Which of 10 crystals that contain scandium has a density of 5.571 g/cm³, within 0.080 g/cm³? The density is calculated for one candidate at a time. The calculations use PBEsol in Quantum ESPRESSO.

The table below shows the known mean atomic mass of each candidate.

| candidate | structure | mean atomic mass (u) |
|---|---|---|
| ScInN2 | R-3m | 46.95 |
| Sc4GaN5 | R-3m | 31.96 |
| Sc2Sn2O7 | C2/m | 39.94 |
| YSc2N3 | C2/c | 36.81 |
| Ba2ScSnO6 | Fm-3m | 53.43 |
| ScAl2InN4 | P3m1 | 33.72 |
| Sc3AuPt2 | P-3m1 | 120.33 |
| Y2Sc3N5 | I4/mmm | 38.27 |
| La2ScAlO6 | P4/mmm | 44.58 |
| Sc2GaInN4 | P2/m | 41.31 |

Among crystals that contain scandium, a higher mean atomic mass mostly goes with a higher density. Earlier results show this. We use it to pick the next candidate.

The search begins with ScInN2. The density is 6.597 g/cm³.

That is too high. So the next crystal should have a lower mean atomic mass. The choice is ScAl2InN4, with a mean atomic mass of 33.72 u. It gives 4.452 g/cm³.

The last two results define a straight line. That line meets the target at a mean atomic mass near 40.62 u. So Sc2Sn2O7 is next, at 39.94 u. It yields 4.624 g/cm³.

The result is below the target. A crystal with a higher mean atomic mass is needed. La2ScAlO6 has a mean atomic mass of 44.58 u, and it gives 6.242 g/cm³.

The value is too high. The next crystal, Sc2GaInN4, has a lower mean atomic mass: 41.31 u. It gives 6.178 g/cm³.

The search ends here without a match. The results so far and the guiding rule place the wanted mean atomic mass between 39.94 u and 41.31 u. No untried candidate falls in that range. The closest result came from Sc2GaInN4, with 6.178 g/cm³.